### Searching crystals of space group Pm that contain rhodium for a given Young's modulus

We seek, among 8 crystals of space group Pm that contain rhodium, one with a Young's modulus of 260 GPa (tolerance 2 GPa). Candidates are calculated one by one with PET-OMat-S in UPET. For reference, earlier calculations provide the formation energy of every candidate:

| candidate | formation energy (eV/atom) |
|---|---|
| Co6NiRh | 0.036 |
| ScCo3Rh3P4 | -0.821 |
| RhRu3W2Mo2 | 0.043 |
| MnRhB2P2 | -0.129 |
| Mn4RhIr3Si4 | -0.560 |
| Co10NiRh5 | 0.026 |
| CoRh | 0.067 |
| Al4NiCuRhRu | -0.677 |

Among crystals of space group Pm that contain rhodium, a higher formation energy has mostly gone with a higher Young's modulus in earlier results, and we use this to choose. We begin with Co10NiRh5, which gives 212 GPa. Since the value falls short of the target, we choose a higher formation energy: CoRh (0.067 eV/atom), which gives 261 GPa. That is close enough to the target, so this crystal is the answer.